How to find the biaxial strain in the (100) plane that gives SnS2 (I-42d) a wanted minimum direct gap

At which biaxial strain in the (100) plane does the minimum direct gap of SnS2 (I-42d) reach 1.43 eV, within 0.01 eV? We answer this with calculations using LDA in Quantum ESPRESSO. Runs are available at -4.5, -3, -1.5 and 0 % and at no other settings.

A first calculation at 0 % yields 1.45 eV.
The value from the first run, made at the end of the range, is too high. The remaining settings all lie on one side, so -1.5 % comes next. It yields 1.43 eV.
That result is close enough to 1.43 eV, and we can stop.